## Determination of the biaxial strain in the (001) plane yielding a specified Fermi velocity for VW (Cmmm)

A Fermi velocity of 4.815 ×10⁵ m/s, within 0.001 ×10⁵ m/s, was sought for VW (Cmmm) by varying the biaxial strain in the (001) plane. All runs were performed with PBE in CP2K. No settings other than -2, -1, 0, +1 and +2 % can be used in the calculations.

At 0 %, the first calculation yielded 4.826 ×10⁵ m/s. As the value was too high and the direction of change was not yet known, a second run was made at +2 %. It gave 4.813 ×10⁵ m/s. With the target enclosed by the runs at 0 % and +2 %, the setting +1 % was chosen in between. It yielded 4.815 ×10⁵ m/s. As this falls within the tolerance, no further settings were examined.

The calculations described above are collected in the table that follows, in the order in which they were made.

\begin{tabular}{lr}
\hline
strain (\%) & mean Fermi velocity (×10⁵ m/s) \\
\hline
0 & 4.826 \\
2 & 4.813 \\
1 & 4.815 \\
\hline
\end{tabular}